At which biaxial strain in the (0001) plane does the density of AlGa5As6 (P3m1) reach 5.108 g/cm³, within 0.020 g/cm³? Calculations with PBEsol in VASP answer this. The available runs use -2.4, -1.2, 0, +1.2 and +2.4 %, and nothing lies in between.

We start at -2.4 % and obtain 5.216 g/cm³. At this point the value is too high. The next run uses -1.2 %, because stretching a crystal usually lowers its density, and it gives 5.120 g/cm³. The search ends here, since the result matches 5.108 g/cm³ within the tolerance.